Finding the pressure that gives NbReS4 (P-6m2) a target lattice parameter c

For NbReS4 (P-6m2), I searched for the pressure that brings the lattice parameter c to 11.6699 Å ± 0.0100 Å. All runs used rev-vdW-DF2 in VASP 6.6.1. Calculations can be carried out at 0, 0.5, 1, 1.5 and 2 GPa and at no other setting.

At 0 GPa, the first result was 11.7952 Å.
So far the result is too high. It is known that pressure usually shortens the lattice parameters. On that basis I continued with 1 GPa, which gave 11.6651 Å.
The result lies within the tolerance of the target, so no further runs are needed.